One at a time, 14 crystals that contain copper are calculated with PBEsol in GPAW 26.7.0 until one has a formation energy of −0.28 eV/atom, within 0.02 eV/atom.

Below are the candidates and their already known mean atomic mass.

| candidate | structure | mean atomic mass (u) |
|---|---|---|
| CuAuAs | P4/nmm | 111.8 |
| CuAsTe2 | P-4m2 | 98.4 |
| LiVCu2S4 | P-42m | 39.2 |
| LiCdCu6 | P4/mmm | 62.6 |
| TiCu | P4/mmm | 55.7 |
| Cu2AgSn | Pmmn | 88.4 |
| Co5CuPt2 | P3m1 | 93.5 |
| NiCuS2 | P3m1 | 46.6 |
| CuHg2Bi | Heusler | 168.4 |
| CuPtTeS | I-4m2 | 104.6 |
| Ti2CuW3 | C2 | 118.5 |
| CdCu2SnTeSe3 | Ama2 | 90.3 |
| GaCuHg2Se3S | Cc | 100.4 |
| CoCuAu4Sn2 | I4mm | 143.5 |

For crystals that contain copper, earlier results link a higher mean atomic mass with a higher formation energy in most cases. That trend steers the choice of candidate.

First candidate: CuAsTe2. It gives 0.11 eV/atom. That is too high, so next comes a crystal with a lower mean atomic mass: NiCuS2, at 46.6 u. It gives −0.27 eV/atom. This is the crystal that was looked for, so the search ends here.